We look for a band gap of 0.61 eV, within 0.07 eV, among 11 crystals that contain germanium. The band gap is calculated with HSE06 in the unnamed plane-wave code, one candidate at a time. We did not relax the structures with the same method. That step was done with r2SCAN+rVV10.

The table below gives the known mean atomic mass of each candidate.

```
candidate         mean atomic mass (u)
GeSnPb6Se8 (Cm)                  129.1
Sc2GeSe4 (R3m)                    68.3
GeBiSbTe4 (R3m)                  130.5
Ge3SnO4 (I4mm)                    50.1
PdGeS3 (C2/m)                     55.0
Ge2Te (Cmcm)                      91.0
GeBi2Te4 (R-3m)                  143.0
GeS (Pnma)                        52.3
Ge4SeS3 (Pm)                      58.2
ZnGe2H6 (P2_1/c)                  24.1
GeO (P4/nmm)                      44.3
```

Earlier results for crystals that contain germanium show that those with a higher mean atomic mass mostly have a smaller band gap. We use this to guide the choice.

First up is GeS, with a band gap of 1.69 eV.

Too high. The next candidate should have a higher mean atomic mass. We choose Ge2Te, whose mean atomic mass is 91.0 u, and get 0.00 eV.

Using a straight line through the last two results, we aim for a mean atomic mass near 77.0 u. The best match left is Sc2GeSe4, at 68.3 u. It gives 0.48 eV.

A linear estimate through the last two points gives a mean atomic mass of about 62.2 u. Among the remaining crystals, Ge4SeS3 is nearest (58.2 u). We get 1.64 eV.

After four runs, the search stops here without a match. The results so far, read together with the rule that guided the search, put the wanted mean atomic mass between 58.2 u and 68.3 u. None of the untried candidates falls in that range. The closest result was for Sc2GeSe4, at 0.48 eV.